At which biaxial strain in the (010) plane does the density of PtMo (Pmma) come to 16.411 g/cm³ within 0.020 g/cm³? This was determined from a series of r2SCAN calculations performed with VASP 6.6.1. Runs are available at -2.4, -1.6, -0.8 and 0 % and at no other settings.

Starting at 0 %, we obtain 15.929 g/cm³.

The current value is too low. As stretching a crystal usually lowers its density, the appropriate next setting is −0.8 %, and this yields 16.105 g/cm³.

The last two values, joined by a straight line, point to about −2.19 %. Since −2.4 % is the closest available setting, it was used next and gives 16.398 g/cm³.

As this falls within the tolerance, the search stops, having taken three runs in total.